# The lattice parameter b of PtIr5W6 (Pmm2) as the pressure is varied

We want to know the pressure for which the lattice parameter b of PtIr5W6 (Pmm2) comes to 13.38 Å within 0.01 Å. Calculations with PET-OMat-S, carried out in UPET, will tell us. The set of possible settings is fixed: runs can be made at 0, 2.5, 5 and 10 GPa, but not at any other value.

Our first run is at 10 GPa, and it comes out at 13.33 Å. Since the value is too low and pressure usually shortens the lattice parameters, there is no need to test settings on the other side. The next run, at 2.5 GPa, produces 13.42 Å. Fitting a straight line through the last two runs, we expect the target at about 5.8 GPa, so the next run is at 5 GPa, the nearest possible setting. It gives 13.38 Å. The result is within the accepted tolerance, so we can stop.